In this exercise we ask at which pressure the density of RbCl (rock salt) reaches 3.29 g/cm³, within 0.03 g/cm³. We answer it with r2SCAN calculations in VASP. For this exercise, a calculation can be done at 0, 1.5, 3, 4.5 and 6 GPa, but not in between or beyond these values.

At 0 GPa, the first calculation gives 2.78 g/cm³. So far the result is too low. Here it helps that pressure raises the density. Following that, we move to 1.5 GPa, which gives 2.99 g/cm³. A linear estimate from the last two runs puts the target at roughly 3.6 GPa. The nearest setting we can use is 3 GPa, which gives 3.16 g/cm³. A straight line through the last two runs reaches the target at about 4.1 GPa. The nearest available setting is 4.5 GPa, and it gives 3.30 g/cm³. That is close enough to the target of 3.29 g/cm³, and we can stop.